Screening crystals of space group Immm for a target Young's modulus

This study searches among 9 crystals of space group Immm for one with a Young's modulus of 246.5 GPa, to within 10.0 GPa, calculating candidates one by one with PET-OMat-S in UPET.

Previous calculations supply the mean nearest-neighbour distance of all candidates, as shown in the table below.

```json
[
  {"candidate": "NbV2SnO8", "mean nearest-neighbour distance (Å)": 2.004},
  {"candidate": "Mg6SiSn2", "mean nearest-neighbour distance (Å)": 2.818},
  {"candidate": "ZrNbB4", "mean nearest-neighbour distance (Å)": 2.037},
  {"candidate": "InNi2Sb", "mean nearest-neighbour distance (Å)": 2.756},
  {"candidate": "ScIn2N3", "mean nearest-neighbour distance (Å)": 2.297},
  {"candidate": "Ni2IrSi6", "mean nearest-neighbour distance (Å)": 2.363},
  {"candidate": "Y2Se3", "mean nearest-neighbour distance (Å)": 2.858},
  {"candidate": "Zr4NbN5", "mean nearest-neighbour distance (Å)": 2.274},
  {"candidate": "ScZr2N3", "mean nearest-neighbour distance (Å)": 2.274}
]
```

Previous work on crystals of space group Immm indicates that a larger mean nearest-neighbour distance usually accompanies a lower Young's modulus. This relation helps decide which candidate to try next. The first calculation, for Mg6SiSn2, yields a Young's modulus of 73.7 GPa. Since the last result is too low, ScIn2N3 is chosen next for its smaller mean nearest-neighbour distance of 2.297 Å. The calculation gives 239.8 GPa. Its result matches the target of 246.5 GPa within the tolerance, so the search stops after two runs with this crystal.